### Minimum direct gap of Si2GeN4 (P2_1/m) as a function of biaxial strain in the (001) plane

For Si2GeN4 (P2_1/m), which biaxial strain in the (001) plane gives a minimum direct gap of 4.01 eV, within 0.01 eV? Each run is an LDA calculation in Quantum ESPRESSO. The calculations can be done at -1, 0, +1 and +2 % and at no other setting.

Start at 0 %. Result: 3.96 eV. A second run is needed to find the direction, since the value is too low. At −1 % it gives 4.01 eV. The target was 4.01 eV. This result is within the tolerance, so the search ends.